## Matching an electron affinity within films with (11-20) faces

This search goes through 10 films with (11-20) faces until one reaches an electron affinity of 3.387 eV within 0.040 eV. Calculations use AM05 in SIESTA, one candidate at a time. The crystal structures were relaxed beforehand with PBEsol.

Known values of band gap from earlier calculations are collected here for all candidates.

```
candidate,crystal structure,film,band gap (eV)
GaInSbAs(11-20),P3m1,8.6 Å,1.10
SnGeSiC(11-20),P3m1,7.4 Å,0.33
SiGeSn2(11-20),R3m,"6.4 Å, H-capped",1.19
In2AsN(11-20),P3m1,7.7 Å,0.48
LuYO3(11-20),P6_3/mmc,3.6 Å,3.43
AlGa2In2As5(11-20),R3m,8.3 Å,1.15
GeSn4Te4Se(11-20),R3m,6.5 Å,0.38
ScInN2(11-20),P3m1,5.3 Å,1.02
ZnCdSe2(11-20),R3m,4.1 Å,2.49
Ge2SnSe3(11-20),P3m1,8.0 Å,0.77
```

Previous results for films with (11-20) faces show band gap and electron affinity moving in opposite directions in most cases, with a larger band gap usually paired with a smaller electron affinity. This guides the selection.

The first candidate is In2AsN(11-20), with an electron affinity of 4.304 eV. Since the value is too high, we choose SiGeSn2(11-20), whose band gap is larger at 1.19 eV. The result is 3.379 eV. This crystal meets the target of 3.387 eV within tolerance, so the search stops.